Pressure as a control on the volume per atom of YSe (rock salt)

At which pressure does the volume per atom of YSe (rock salt) come to 23.4 Å³, within 0.1 Å³? We answer this with r2SCAN calculations in VASP. Runs are available at 0, 1.5, 3 and 4.5 GPa and at no other setting.

The search begins at 0 GPa, which gives 23.9 Å³.
The value so far is too high. Since pressure lowers the volume per atom, the search moves to 3 GPa, which gives 23.1 Å³.
A straight line through the last two runs reaches the target at about 1.9 GPa. The nearest available setting, 1.5 GPa, gives 23.5 Å³.
With this the search reaches 23.4 Å³ within the tolerance and stops.